I searched 11 crystals that contain germanium for a band gap of 2.636 eV, with a tolerance of 0.100 eV, calculating one candidate at a time with PBE in Quantum ESPRESSO. The crystal structures come from a prior PBEsol relaxation.

For each candidate I already had the mean atomic mass, shown in this table.

| candidate | structure | mean atomic mass (u) |
|---|---|---|
| SiGe3Sn2N8 | Cm | 42.5 |
| GeO2 | P6_222 | 34.9 |
| ZrSi4GeN8 | Pm | 27.7 |
| Hf3GeO8 | P3 | 61.3 |
| Ni4SiGe | P-6m2 | 55.9 |
| Ti4Si3Ge | P2/m | 43.5 |
| Pt2SiGe | P2_1/m | 122.7 |
| Ge2SeS | Cm | 64.1 |
| GeO2 | Pbcn | 34.9 |
| NaGeNO | Pca2_1 | 31.4 |
| Zn3Pd3GeSn | Pm | 88.3 |

Among crystals that contain germanium, a higher mean atomic mass has mostly gone with a smaller band gap in earlier results. I relied on that when picking candidates.

The first candidate is SiGe3Sn2N8, and its band gap comes out as 1.183 eV. To bring the value up, ZrSi4GeN8 is chosen for its lower mean atomic mass (27.7 u). Result: 2.592 eV. This crystal is the one I was searching for.